This search asks which strain along [010] under uniaxial stress gives Ba2LaNbO6 (C2/m) a density of 6.276 g/cm³, to within 0.004 g/cm³. Each step is a PBEsol calculation in VASP. Only the settings -1, 0, +1 and +2 % are available for calculation.

At 0 %, the calculation returns 6.332 g/cm³. The current value is too high. It is known that stretching a crystal usually lowers its density, so the search shifts to +2 % and finds 6.278 g/cm³. This one is within the tolerance, and the search finishes.